The task is to find which of 15 point defects in crystals that contain nitrogen has a defect formation energy of 6.651 eV, to within 0.200 eV. We work through the candidates one by one. The calculations use PET-OMat-S in UPET 0.3.1. Earlier calculations give the outward shift of the neighbours for each candidate. They are listed in the table below.

| candidate | crystal structure | defect | mean outward shift of neighbours (Å) |
|---|---|---|---|
| GaInN2 | R3m | Ga-on-In antisite, cell of 28 atoms | -0.156 |
| ZrHfTi2N4 | Pmmm | N vacancy (next to 2 Hf and 4 Ti), cell of 31 atoms | 0.090 |
| ScAl3Ga2N6 | Cm | Sc-on-Ga antisite (site 1 of 2), cell of 36 atoms | 0.088 |
| TaNbCN | Pmm2 | N vacancy, cell of 31 atoms | 0.033 |
| TiTaCN | P4/mmm | Ta vacancy, cell of 31 atoms | -0.002 |
| Hf4C3N | Pm-3m | C vacancy, cell of 31 atoms | 0.081 |
| ScAlN2 | C2/m | N vacancy, +1% biaxial strain in the (11-20) plane, cell of 35 atoms | 0.053 |
| ZnSiN2 | R3m | N vacancy (next to 1 Si), cell of 27 atoms | -0.012 |
| BaC2S2N2 | C2/c | C vacancy, cell of 27 atoms | -0.079 |
| Hf3Sn3N8 | R-3m | Sn vacancy (6-fold site), cell of 27 atoms | 0.149 |
| Al4Ga3InN8 | Pm | Ga-on-Al antisite (site 1 of 4), cell of 32 atoms | 0.051 |
| In3SbPN | P3m1 | N vacancy, cell of 23 atoms | -0.140 |
| HfTi2N3 | I4/mmm | Hf vacancy, cell of 29 atoms | 0.085 |
| ZrHf3C2N2 | I4/mmm | Hf vacancy (next to 2 C and 4 N), cell of 31 atoms | 0.102 |
| ZrMoN2 | P-6 | Zr vacancy (3-fold site), cell of 35 atoms | 0.008 |

I used a trend from earlier results for point defects in crystals that contain nitrogen. In these, a larger outward shift of the neighbours mostly comes with a higher defect formation energy.

The search begins with the N vacancy in In3SbPN. Its defect formation energy is -1.025 eV. That value is too low. We move to a larger outward shift of the neighbours and take the Sn vacancy in Hf3Sn3N8, whose outward shift of the neighbours is 0.149 Å. The result is 6.634 eV. The value is close enough to 6.651 eV. This crystal is the answer.